This search determines which of 9 tungsten-doped crystals that contain cobalt reaches a change in volume per atom of -0.37 % within 0.07 %. The change in volume per atom is obtained with PBEsol in VASP, for one candidate per run.

Values of distance to the site's neighbours for all candidates are available from earlier calculations and are given in the table.

```
candidate	crystal structure	defect	mean distance to neighbours (Å)
TaNbCo4	F-43m	W-doped, cell of 24 atoms	2.758
Zr4Co7Si6	Im-3m	W-doped, cell of 34 atoms	2.674
NbCoPb	half-Heusler	W-doped, cell of 24 atoms	2.537
Co3Mo	P6_3/mmc	W-doped, cell of 24 atoms	2.518
Ti2MnCo	Heusler	W-doped, cell of 32 atoms	2.527
TaNbAlCo	F-43m	W-doped, cell of 32 atoms	2.641
VCoSb	half-Heusler	W-doped, cell of 24 atoms	2.425
TaCo2	cubic Laves	W-doped, cell of 24 atoms	2.385
HfCo	CsCl type	W-doped, cell of 32 atoms	2.671
```

For tungsten-doped crystals that contain cobalt, earlier results indicate that distance to the site's neighbours and change in volume per atom mostly move in opposite directions: a larger distance to the site's neighbours goes with a smaller change in volume per atom. This relation is used to select candidates.

1. Candidate 1: W-doped Ti2MnCo. Calculated change in volume per atom: 0.41 %.
2. To lower the result, W-doped TaNbAlCo is chosen, whose distance to the site's neighbours is larger (2.641 Å). Its value is -0.35 %.

This crystal meets the criterion, which concludes the search.